### Debye temperature among crystals that contain titanium

The search looked for a Debye temperature of 370 K, within 20 K, among 12 crystals that contain titanium. Each candidate was calculated in turn in the unnamed plane-wave code at the r2SCAN level.

The mean atomic mass was already known for each candidate and is listed below.

```json
[
  {"candidate": "BaTi2PbO6", "structure": "Fm-3m", "mean atomic mass (u)": 53.6},
  {"candidate": "Ti2TaAl5", "structure": "P4/mmm", "mean atomic mass (u)": 51.4},
  {"candidate": "ScTiN2", "structure": "P4/mmm", "mean atomic mass (u)": 30.2},
  {"candidate": "HfTiSi4", "structure": "F222", "mean atomic mass (u)": 56.4},
  {"candidate": "TiMoN", "structure": "P3m1", "mean atomic mass (u)": 52.6},
  {"candidate": "Zr2HfTiN4", "structure": "P4/mmm", "mean atomic mass (u)": 58.1},
  {"candidate": "Ti3NbC4", "structure": "Pm-3m", "mean atomic mass (u)": 35.6},
  {"candidate": "Ti2NbAl5", "structure": "P4/mmm", "mean atomic mass (u)": 40.4},
  {"candidate": "TiAlMo2", "structure": "P4/mmm", "mean atomic mass (u)": 66.7},
  {"candidate": "Sr2ZrTiO6", "structure": "Amm2", "mean atomic mass (u)": 41.0},
  {"candidate": "TiPtSi", "structure": "half-Heusler", "mean atomic mass (u)": 90.3},
  {"candidate": "TiAgPt2", "structure": "P-6m2", "mean atomic mass (u)": 136.5}
]
```

For crystals that contain titanium, earlier results indicated that the Debye temperature was mostly lower where the mean atomic mass was higher. This rule guided the search.

The search began with Ti2NbAl5, which gave 591 K. A candidate with a higher mean atomic mass was needed because the result was too high. Zr2HfTiN4, with 58.1 u, gave 656 K. The value for Zr2HfTiN4 ran against the rule of thumb. The mean atomic mass was therefore not the only factor. Since the value exceeded the target, the next candidate was TiPtSi, with a higher mean atomic mass of 90.3 u. Its result was 383 K. This was the crystal sought, and the search ended after three runs.